## Which biaxial strain in the (0001) plane gives MgZrGe2O5 (P3m1) the required effective hole mass

optB88-vdW calculations in SIESTA locate the biaxial strain in the (0001) plane that gives MgZrGe2O5 (P3m1) an effective hole mass of 4.334 mₑ, within 0.010 mₑ. The crystal structures come from an earlier relaxation with r2SCAN+rVV10. The available runs cover -0.75, 0, +0.75 and +1.5 % and no settings in between.

A first calculation at +1.5 % returns 4.073 mₑ. Because the first run sits at an end of the range and falls short, the search continues on the one remaining side. Setting 0 % follows and yields 4.292 mₑ. The last step goes the right way but not far enough, so the next run moves on to -0.75 %. It gives 4.359 mₑ. The available settings do not include one that hits the target. Settings -0.75 % and 0 % are adjacent and their results enclose 4.334 mₑ, but both miss the tolerance. Setting -0.75 % gives the closer value, 4.359 mₑ. A straight line through the two results crosses the target at about -0.47 %.